The question addressed here is what biaxial strain in the (0001) plane gives LaYAl2O6 (R32) a strain normal to the plane of -1.11 %, to within 0.10 %. Each step is a calculation with PBEsol, carried out in ABINIT. The available settings are limited to -2.4, -1.2, +1.2 and +2.4 %.

A first calculation at +1.2 % returns -0.58 %.

It is known that a crystal that is stretched in a plane usually gets thinner across it. As the value at this point was too high, +2.4 % was chosen next and returned -1.12 %.

The value is accepted, being within the tolerance, and the search ends.

An interpolation between the calculated points places exactly -1.11 % at about +2.38 %.